Searching crystals of space group Fm-3m that contain oxygen for a crystal with the wanted lattice parameter a

I search 12 crystals of space group Fm-3m that contain oxygen for a lattice parameter a of 8.32 Å, within 0.03 Å. Each candidate gets its own PBEsol calculation in VASP 6.6.1.

Here is the known mean atomic mass of every candidate.

\begin{tabular}{lr}
\hline
candidate & mean atomic mass (u) \\
\hline
SrFe2SnO6 & 41.40 \\
Ca2TiReO6 & 41.02 \\
NbAlPb2O6 & 63.03 \\
HfRuSn2O6 & 61.30 \\
Ba2YTaO6 & 64.05 \\
La2AlFeO6 & 45.66 \\
Ba2TiSiO6 & 44.66 \\
Sr2HfPbO6 & 65.69 \\
LiInW2O6 & 58.54 \\
Ba2FeCuO6 & 49.00 \\
YTaGe2O6 & 51.11 \\
LaYSc2O6 & 41.37 \\
\hline
\end{tabular}

Among crystals of space group Fm-3m that contain oxygen, a higher mean atomic mass mostly goes with a larger lattice parameter a, according to earlier results. That guides which candidate I try.

Ba2TiSiO6 goes first, at 7.73 Å.

Since the result lies below the target, I pick Sr2HfPbO6, whose mean atomic mass is higher at 65.69 u. It gives 8.31 Å.

It falls within the tolerance, so this crystal is the one, found after two runs.